### Locating a target effective hole mass among crystals that contain indium

One at a time, candidates from 9 crystals that contain indium are calculated with LDA in GPAW until one shows an effective hole mass of 2.598 mₑ, within 0.100 mₑ. Relaxation of the crystal structures had been done with PBEsol before the present calculations. The minimum direct gap of every candidate is known from previous calculations and is collected in the following table.

| candidate | structure | minimum direct gap (eV) |
|---|---|---|
| Al2GaInO6 | Cm | 2.83 |
| RbInTe2 | I4/mcm | 1.22 |
| AlGa2In3P6 | C2 | 1.10 |
| ScAl2InO6 | P-3m1 | 3.10 |
| AlInO3 | R3c | 2.39 |
| Ga5In3N8 | Pm | 0.86 |
| InAg3S2 | Ibam | 0.55 |
| AlGaInAs3 | Cm | 0.40 |
| Sc3InO6 | Cm | 3.64 |

Previous results for crystals that contain indium show minimum direct gap and effective hole mass rising mostly together, those with a larger minimum direct gap having a larger effective hole mass. This guides the selection.

The search starts with RbInTe2, which gives 0.675 mₑ. The result is too low. The next candidate therefore has a larger minimum direct gap: Al2GaInO6, at 2.83 eV, which gives 2.612 mₑ. It is thus the crystal that was looked for.